Adjustment of pressure to reach a chosen elastic constant C11 for AlN (wurtzite)

Calculations with PBEsol in Quantum ESPRESSO 7.5 serve to establish the pressure at which AlN (wurtzite) attains an elastic constant C11 of 382.19 GPa, within 4.00 GPa. The available runs are restricted to the settings 0, 5, 10, 15 and 20 GPa.

The initial run is made at 5 GPa and gives 400.33 GPa. As the value is too high and its dependence on the setting is not yet known, the next run is placed at 10 GPa. It gives 419.48 GPa.

From the last two runs, a linear estimate puts the target at approximately 0.3 GPa. The next run is therefore at 0 GPa, the nearest setting available, and gives 379.94 GPa. This meets the target within the tolerance, and the search is concluded.